# Screening crystals of space group Cm for a target volume per atom

There are 10 crystals of space group Cm. We need one with a volume per atom of 11.74 Å³ within 0.60 Å³. Each candidate is run separately with PBE in VASP 6.6.1.

The search starts from the known mean atomic mass of each crystal, listed here.

| candidate | mean atomic mass (u) |
|---|---|
| AlGa2Sb2As | 81 |
| LuScTa2O8 | 59 |
| Mg2Zn2SiGeO8 | 29 |
| GePb4C3 | 117 |
| TaNb5C2N4 | 60 |
| Al2Ni3Sb2 | 68 |
| MgZn3Te4 | 91 |
| GaIn3AsP3 | 73 |
| MgMnS2 | 36 |
| Al4Ga4As5PN2 | 51 |

In earlier results for crystals of space group Cm, mean atomic mass and volume per atom mostly rise together. A higher mean atomic mass points to a larger volume per atom. The next candidate is picked on that basis. We start with MgMnS2. Result: 18.00 Å³. Too high. We choose Mg2Zn2SiGeO8, with a lower mean atomic mass of 29 u. It gives 11.23 Å³. This is the crystal in question, and the search is done.